The aim is to find the biaxial strain in its plane at which SnSe (single layer) has an electron affinity of 3.81 eV, within 0.01 eV. Each run is an LDA calculation in CP2K. No settings other than 0, +1.2, +2.4 and +4.8 % can be run.

The first run, at 0 %, gives 3.75 eV.

The value from the first run, taken at a range limit, is under the target. The search continues on the one open side with +2.4 %, which gives 3.87 eV.

A straight line through the last two runs reaches the target at about +1.2 %. The nearest available setting is +1.2 %, which gives 3.81 eV.

That meets the target of 3.81 eV. Search complete.